Among 13 crystals that contain scandium, we seek one whose mean nearest-neighbour distance is 2.4287 Å within 0.0300 Å, calculating candidates one by one with AM05 in Quantum ESPRESSO. For each candidate, the mean atomic mass is available beforehand, as shown below.

\begin{tabular}{lr}
\hline
candidate & mean atomic mass (u) \\
\hline
ScS (rock salt) & 38.51 \\
ScAlO3 (R3c) & 23.99 \\
Sc3SnC (Pm-3m) & 53.12 \\
Sc3GeSn (Pm-3m) & 65.24 \\
ScNbO4 (P-4m2) & 33.64 \\
Sc2SiGeO7 (Cm) & 27.51 \\
Sc3InC (Pm-3m) & 52.34 \\
ScAlO3 (R-3) & 23.99 \\
ScNbC2 (R-3m) & 40.47 \\
Sc3AlN4 (Pmmm) & 27.23 \\
La2YScO6 (P3m1) & 50.77 \\
Sc3AlN4 (C2/m) & 27.23 \\
YScO3 (R32) & 36.37 \\
\hline
\end{tabular}

In earlier results for crystals that contain scandium, the mean atomic masses and mean nearest-neighbour distances have mostly risen together, a higher mean atomic mass usually meaning a larger mean nearest-neighbour distance. The selection follows this pattern.

The calculation for Sc3GeSn, the first candidate, yields 2.6838 Å. As the result exceeds the target, the next candidate should have a lower mean atomic mass. Sc3InC, with 52.34 u, yields 2.4398 Å. As the value lies within the tolerance of the target, this crystal is the one sought, found after two runs.